At what share of Pt replaced by Pd does the formation energy of Pt2Ge (P-62m) come to −0.483 eV/atom, within 0.010 eV/atom? Calculations with r2SCAN in VASP 6.6.1 answer this. The available settings are limited to 0, 33.3, 66.7, 83.3 and 100 %.

Our first try is at 33.3 %, which gives −0.459 eV/atom. Since the value is too high and one run shows no direction, we add a run at 83.3 %. It comes out at −0.521 eV/atom.

A linear estimate from the last two runs points to about 53 %. The nearest setting we can use is 66.7 %, and it gives −0.512 eV/atom. Neither 33.3 % nor 66.7 %, which are neighbours among the settings, gives a result within the tolerance, although the target of −0.483 eV/atom lies between their results. The closest is 33.3 %, with −0.459 eV/atom. A straight line between the two points reaches the target at about 48 %.